At what pressure does the mean nearest-neighbour distance of CuAu (P4/mmm) come to 2.702 Å, within 0.003 Å? Calculations with PBE in Quantum ESPRESSO answer this. The available settings are limited to 0, 3, 6, 9 and 12 GPa.

We start at 0 GPa and get 2.720 Å. Our current value is too high, and pressure usually brings the atoms closer together. The search therefore moves to 6 GPa, which gives 2.686 Å. The last two runs, joined by a straight line, put the target at roughly 3.2 GPa. At 3 GPa, the closest setting to that, the result is 2.703 Å. The result falls within the tolerance, so the search is finished after three runs.

Here is a summary of all the runs above, kept in the order in which they were carried out.

| pressure (GPa) | mean nearest-neighbour distance (Å) |
|---|---|
| 0 | 2.720 |
| 6 | 2.686 |
| 3 | 2.703 |